Finding the pressure at which the density of AlPd (CsCl type) is 8.14 g/cm³, within 0.04 g/cm³, took several r2SCAN calculations in GPAW 26.7.0, which I describe below. The settings open to us are 0, 5, 10 and 20 GPa, and no other values can be run.

At 0 GPa, the first calculation came out at 7.76 g/cm³. Since the value was too low and pressure raises the density, the sensible next step was 5 GPa. It gave 7.98 g/cm³. A linear estimate from the last two runs gives roughly 8.6 GPa, and since 10 GPa is the nearest available setting, I ran that and obtained 8.17 g/cm³. Since this lies within the tolerance, the search was complete after three runs.